For SnTeSe (single layer), the question is what biaxial strain in its plane gives a mean nearest-neighbour distance of 2.825 Å, within 0.002 Å. Runs at different settings were calculated in VASP with PBEsol. Only a fixed set of settings is available for the runs, namely 0, +1.2, +2.4 and +3.6 %.

The search starts at 0 %, where the result is 2.800 Å. At this stage the value is too low. Since stretching a crystal usually moves its atoms apart, the search moved to +1.2 %, and the calculation there gave 2.813 Å. From the last two runs, a straight line would reach the target near +2.3 %. Since the nearest available setting is +2.4 %, the next run uses it and gives 2.825 Å. With this value inside the tolerance, the search is finished.